The search concerns MnNi (Amm2): which strain along [010] under uniaxial stress gives a volume per atom of 10.858 Å³, within 0.007 Å³? It is carried out with PBEsol in VASP. Runs can be performed at the following settings only: 0, +1, +2 and +3 %.

First, 0 % is tried, giving 10.707 Å³.

So far the result is too low. It is known that stretching a crystal usually gives it more volume. The next setting was therefore +2 %, which gave 10.811 Å³.

The last two runs, joined by a straight line, point to about +2.9 %. At +3 %, the nearest available, 10.854 Å³ is obtained.

The target is reached within the tolerance, and the search is stopped.